We ask which of 12 crystals that contain gallium has a minimum direct gap of 0.45 eV, within 0.09 eV, and calculate the minimum direct gap one candidate at a time with LDA in CP2K.

Previous calculations supply the mean nearest-neighbour distance for each candidate, listed here.

| candidate | structure | mean nearest-neighbour distance (Å) |
|---|---|---|
| Ga3InP4 | P-4m2 | 2.37 |
| GaIn2AsP2 | P3m1 | 2.45 |
| InGaZnO4 | R3m | 1.97 |
| AlGa4Sb5 | Imm2 | 2.62 |
| AlGaCu2Te4 | I-4 | 2.56 |
| Y2GaInO6 | P-6m2 | 2.05 |
| ScGaN2 | R-3m | 2.15 |
| Ga3AsN2 | Cmc2_1 | 2.04 |
| Ga4As3P | Pc | 2.39 |
| Ga5CuSe8 | P-42m | 2.39 |
| Ga2SeS | P-3m1 | 2.38 |
| Al5GaP6 | P3m1 | 2.35 |

Among crystals that contain gallium, a larger mean nearest-neighbour distance mostly goes with a smaller minimum direct gap, according to earlier results. The search uses this to pick the next candidate.

We begin with Ga2SeS, which gives 1.13 eV.

The result exceeds the target. We therefore pick AlGaCu2Te4, whose mean nearest-neighbour distance is larger at 2.56 Å, and obtain 0.70 eV.

Too high. The next candidate, AlGa4Sb5, has a larger mean nearest-neighbour distance (2.62 Å) and yields 0.39 eV.

That matches the target of 0.45 eV, and the search stops after three runs.